## Searching crystals of three elements for a target density

To identify which of 11 crystals of three elements has a density of 2.75 g/cm³ within 0.40 g/cm³, we calculate the candidates one at a time with PET-OMat-S in UPET.

Each candidate's mean atomic mass, known in advance, appears in the table below.

| candidate | mean atomic mass (u) |
|---|---|
| VInO3 (R-3) | 42.8 |
| CrMoSi2 (P2_1) | 51.0 |
| Mn3Fe3Ni4 (P4/mmm) | 56.7 |
| In3SbN2 (Imm2) | 82.4 |
| HfSiO4 (P-6m2) | 45.1 |
| MnGaPt (P6_3/mmc) | 106.6 |
| GaFeMo (I4mm) | 73.8 |
| TiV3W8 (P-4m2) | 139.3 |
| PbZrO3 (I4/m) | 69.3 |
| NaLiH2 (P4/mmm) | 8.0 |
| Mn2CrSn (Heusler) | 70.1 |

For crystals of three elements, earlier results link a higher mean atomic mass to a higher density in most cases, which directs the search.

1. We start with NaLiH2, whose density comes out at 1.17 g/cm³.
2. The value falls short of the target, and we choose VInO3, whose mean atomic mass is higher at 42.8 u. It gives 2.80 g/cm³.

The result identifies this crystal as the one sought.